Target: a density of 3.46 g/cm³ ± 0.20 g/cm³, among 9 crystals of three elements. Each density is calculated individually with PET-OMAD-S in UPET 0.3.1.

Known values of the mean atomic mass for the candidates:

```json
[
  {"candidate": "CdGeAs2", "structure": "Cm", "mean atomic mass (u)": 83.7},
  {"candidate": "PdSnTe2", "structure": "P2_1/m", "mean atomic mass (u)": 120.1},
  {"candidate": "TiAlAg2", "structure": "P4mm", "mean atomic mass (u)": 72.6},
  {"candidate": "LuYMg6", "structure": "P4/mmm", "mean atomic mass (u)": 51.2},
  {"candidate": "Al5AsP4", "structure": "Cm", "mean atomic mass (u)": 33.4},
  {"candidate": "ScInSe3", "structure": "I-4m2", "mean atomic mass (u)": 79.3},
  {"candidate": "Hf2NbC3", "structure": "I4/mmm", "mean atomic mass (u)": 81.0},
  {"candidate": "Na3ScCl6", "structure": "P2_1/c", "mean atomic mass (u)": 32.7},
  {"candidate": "Al5GaSb6", "structure": "Pm", "mean atomic mass (u)": 77.9}
]
```

Previous results for crystals of three elements show mean atomic mass and density rising together in most cases, with a higher mean atomic mass usually paired with a higher density. This guides the selection.

For PdSnTe2, the first candidate, the calculated density is 7.38 g/cm³.

That is too high, so a crystal with a lower mean atomic mass comes next: CdGeAs2, with a mean atomic mass of 83.7 u. It gives 5.40 g/cm³.

A straight line through the last two results puts the target at a mean atomic mass of about 48.0 u. Of the remaining candidates, LuYMg6 comes nearest (51.2 u) and gives 3.50 g/cm³.

This is the crystal the search was looking for.